### Finding a crystal with a chosen minimum direct gap among crystals that contain tin

Using LDA in VASP, we calculate the minimum direct gap of 13 crystals that contain tin, one at a time, until we find one at 1.86 eV within 0.10 eV. For the geometry, we relied on structures that had already been relaxed with PBE.

Here is the mean atomic mass of each candidate, known before the search begins.

| candidate | structure | mean atomic mass (u) |
|---|---|---|
| Ba2TiSnO6 | Fm-3m | 54 |
| SnCO4 | P2_1 | 32 |
| Ti2SnPbO6 | P4/mmm | 52 |
| ZrSnO4 | P-4m2 | 46 |
| Ge3Sn2Te5 | C2/m | 109 |
| Ba2TiSnO6 | Pmm2 | 54 |
| Sc4GeSnTe8 | C222 | 99 |
| SrSn2PbO6 | P4/mmm | 63 |
| SrZr2SnO6 | Pmm2 | 48 |
| Si7Ge8Sn | Cm | 56 |
| SnPbTeS | R3m | 121 |
| WSnO5 | Pmm2 | 55 |
| SiSn3O8 | Immm | 43 |

Earlier results for crystals that contain tin show that those with a higher mean atomic mass mostly have a smaller minimum direct gap. We use this to guide the choice among the candidates.

Starting with Ba2TiSnO6 (Pmm2), we find a minimum direct gap of 2.18 eV. That is too high, so next we take a crystal with a higher mean atomic mass: SrSn2PbO6, whose mean atomic mass is 63 u. It gives 1.84 eV. This crystal matches the target of 1.86 eV, so the search ends after two runs.